At what biaxial strain in the (110) plane does the strain normal to the plane of Ir (fcc) reach -1.569 %, within 0.200 %? Calculations with PBEsol in ABINIT are used to answer this. Results can be obtained at -3, -1.5, +1.5 and +3 % and at no other setting.

A first run at -1.5 % gives 0.939 %. The last value was too high, and a crystal that is stretched in a plane usually gets thinner across it. Accordingly, +1.5 % is tried next and yields -0.784 %.

A straight line through the last two runs reaches the target at about +2.9 %. The nearest available setting, +3 %, gives -1.462 %. That result lies within the tolerance, and the search is complete.